# Searching crystals of space group Cm that contain carbon for a chosen density

The task: find, among 12 crystals of space group Cm that contain carbon, a crystal whose density equals 12.161 g/cm³ to within 0.300 g/cm³. PBEsol calculations in the unnamed code handle one candidate at a time.

The mean atomic mass is known beforehand for every candidate, as the table shows.

<table>
<tr><th>candidate</th><th>mean atomic mass (u)</th></tr>
<tr><td>Zr3HfSi4C8</td><td>41.29</td></tr>
<tr><td>ZrHfSi2C4</td><td>46.74</td></tr>
<tr><td>TaNbC2</td><td>74.47</td></tr>
<tr><td>HfTa5Si3C3</td><td>100.29</td></tr>
<tr><td>ZrTa5Si3C3</td><td>93.02</td></tr>
<tr><td>Si2C</td><td>22.73</td></tr>
<tr><td>SiSnC8</td><td>24.29</td></tr>
<tr><td>Zr3W3C5</td><td>80.48</td></tr>
<tr><td>TiTa5Si3C3</td><td>89.41</td></tr>
<tr><td>Si4Ge3SnC2</td><td>47.30</td></tr>
<tr><td>Si5SnC6</td><td>27.60</td></tr>
<tr><td>Ta5NbC3</td><td>114.85</td></tr>
</table>

Earlier results on crystals of space group Cm that contain carbon guide the search. In that group, crystals whose mean atomic mass is higher mostly have a higher density.

TaNbC2 comes first. Its density is 11.264 g/cm³. Too low, so we turn to a higher mean atomic mass and pick Zr3W3C5 (80.48 u). The result is 10.911 g/cm³. With Zr3W3C5, the value moves the wrong way, which shows that the mean atomic mass is not the only factor. We keep searching. Since the value is too low, we choose ZrTa5Si3C3, with a higher mean atomic mass of 93.02 u, and obtain 11.029 g/cm³. The value lies below the target, so the next candidate has a higher mean atomic mass: HfTa5Si3C3 at 100.29 u, giving 11.957 g/cm³. This meets the target 12.161 g/cm³, so this crystal is the one we look for. The search ends after four runs.